The task is to find the pressure at which MgGeO3 (C2/c) has a minimum direct gap of 2.60 eV, to within 0.01 eV. I use PBE in GPAW for the runs. Runs are possible at 0, 1.5, 3, 4.5 and 6 GPa, and at no settings outside this list.

Starting at 0 GPa, I get 2.57 eV.

Run one was made at the extreme setting and fell short of the target. With the remaining settings all on one side, 1.5 GPa came next. Its result was 2.60 eV. This result is close enough to the target of 2.60 eV, and I end the search after two runs.